The question is which of 11 crystals of the NiAs type has a maximum zone-centre phonon frequency without LO shift of 272 cm⁻¹, within 8 cm⁻¹. I answer it by calculating the candidates one after another with CHGNet 0.3.0 in the chgnet package.

I start from earlier calculations, which give the mean nearest-neighbour distance for every candidate:

| candidate | mean nearest-neighbour distance (Å) |
|---|---|
| PbTe | 3.29 |
| PtBi | 2.88 |
| FeS | 2.30 |
| NiS | 2.37 |
| PdBi | 2.88 |
| RhSn | 2.71 |
| AuSn | 2.90 |
| ZrN | 2.31 |
| ZnS | 2.56 |
| MnS | 2.58 |
| RhBi | 2.80 |

Among crystals of the NiAs type, earlier results show that a larger mean nearest-neighbour distance mostly goes with a lower maximum zone-centre phonon frequency without LO shift. I let this guide which candidate to try.

First I calculated NiS, and the maximum zone-centre phonon frequency without LO shift is 127 cm⁻¹. Since the result is too low, I moved to FeS, whose mean nearest-neighbour distance is smaller at 2.30 Å. The result is 275 cm⁻¹. This crystal meets the target of 272 cm⁻¹, and I stopped the search here.